Which of these 14 crystals that contain phosphorus has a band gap of 8.01 eV, within 0.30 eV? The band gap is calculated with PBE0 in VASP 6.6.1, one candidate at a time. The crystal structures were relaxed with PBEsol before these calculations. For each candidate, the mean atomic mass is already available:

| candidate | mean atomic mass (u) |
|---|---|
| NdPO4 (P6_222) | 40 |
| GaB3P2N2 (Amm2) | 24 |
| Al2In3P4N (R3m) | 54 |
| Al2AsP (Cm) | 40 |
| AlPO4 (I-4) | 20 |
| Al3SbAsP (C222_1) | 51 |
| Ga6SbAsP4 (Cm) | 62 |
| NbP (I4_1md) | 62 |
| Al10Sb5As2P3 (Pm) | 56 |
| GaP (wurtzite) | 50 |
| GaInSbP (R3m) | 84 |
| In2AsP (R3m) | 84 |
| GaAlP2 (Pmm2) | 40 |
| LaPO4 (P6_222) | 39 |

In earlier results for crystals that contain phosphorus, the ones with a higher mean atomic mass have mostly had a smaller band gap. We use this to pick the next candidate. The first candidate is Al2In3P4N, with a band gap of 0.83 eV. Since that is too low, we pick AlPO4, whose mean atomic mass is lower at 20 u. Its result is 8.30 eV. That matches the target of 8.01 eV, so the search ends here.